The target is a mean nearest-neighbour distance of 2.7889 Å for MgTe (zinc blende), within 0.0006 Å, and the setting to be found is the biaxial strain in the (110) plane. All runs use PBEsol in VASP. Only the settings -0.5, 0, +0.5 and +1 % can be used for the calculations.

We start at -0.5 %, which gives 2.7823 Å. With the result too low, the choice of the next setting follows from the fact that stretching a crystal usually moves its atoms apart. Running +0.5 % gives 2.7916 Å.

A straight line through the last two runs reaches the target at about +0.21 %. The nearest available setting is 0 %, which gives 2.7888 Å. That result is close enough to 2.7889 Å, and the search stops.